We set out to find which of 13 crystals that contain arsenic has an effective hole mass of 0.229 mₑ, within 0.040 mₑ, calculating the effective hole mass with mBJ in VASP for one candidate at a time. Structural relaxation had already been carried out with r2SCAN before these values were calculated. As a starting point, the minimum direct gap of each candidate, obtained in earlier calculations, is given in the table below.

| candidate | minimum direct gap (eV) |
|---|---|
| ZnGeAs2 (I-42d) | 1.058 |
| ZnSiAs2 (I-42d) | 1.786 |
| AgHgAsS3 (Cc) | 1.853 |
| Al4Ga2AsP5 (Cm) | 2.341 |
| LiAl3As2Se2 (P-4m2) | 2.664 |
| Al2Ga2Sb3As (R3m) | 0.963 |
| Ga2AsP (Pmn2_1) | 2.129 |
| Al4Ga2As3P3 (Pm) | 2.122 |
| GaAs (zinc blende) | 1.541 |
| AlAs (zinc blende) | 2.897 |
| Al4GaAs5 (Cm) | 2.539 |
| InAsO4 (Cmmm) | 2.067 |
| Al4As3P (R3m) | 2.819 |

Within crystals that contain arsenic, earlier results show the minimum direct gap and the effective hole mass rising together for the most part, with a larger minimum direct gap mostly meaning a larger effective hole mass, and this informed the order of the search.

1. Our starting point was ZnGeAs2, for which the calculation gave 0.162 mₑ.
2. With the value below the target, we moved to GaAs, whose minimum direct gap of 1.541 eV is larger, and found 0.182 mₑ.
3. The last two results, joined by a straight line, suggest a minimum direct gap of about 2.676 eV. The nearest remaining candidate is LiAl3As2Se2 (2.664 eV), for which we found 0.578 mₑ.
4. A linear estimate from the latest two points places the target at a minimum direct gap of about 1.674 eV, and ZnSiAs2, whose minimum direct gap of 1.786 eV is closest among those left, gave 0.241 mₑ.

The search therefore stopped with this crystal as the one being looked for.